The question is which pressure brings the lattice parameter a of Co4RuSi10 (C2/m) to 11.955 Å within 0.020 Å. It is answered by runs with WC in SIESTA. The available settings are limited to 0, 2, 4 and 8 GPa.

The search begins at 4 GPa, which gives 12.022 Å.

So far the value is too high. It is known that pressure usually shortens the lattice parameters. This points to 8 GPa as the next setting. The result is 11.907 Å.

Neither 4 GPa nor 8 GPa gives a result within the tolerance. They are neighbours, and 11.955 Å lies between their results. The nearest is 8 GPa, with 11.907 Å. A straight line between the two reaches the target at about 6.3 GPa.